We want to find the biaxial strain in the (0001) plane at which SrGaSiH (P3m1) has a density of 4.304 g/cm³, give or take 0.010 g/cm³. To find it, we run r2SCAN+D3(BJ) calculations in GPAW. The available settings are limited to -2, -1, 0, +1 and +2 %.

The first calculation is done at 0 %. It comes out at 4.186 g/cm³. Our current value is too low, and stretching a crystal usually lowers its density. The search therefore moves to -1 %, which gives 4.243 g/cm³.

A straight line through the last two runs reaches the target at about -2.1 %. The nearest setting available is -2 %, which gives 4.300 g/cm³. The result falls within the tolerance, so the search is finished after three runs.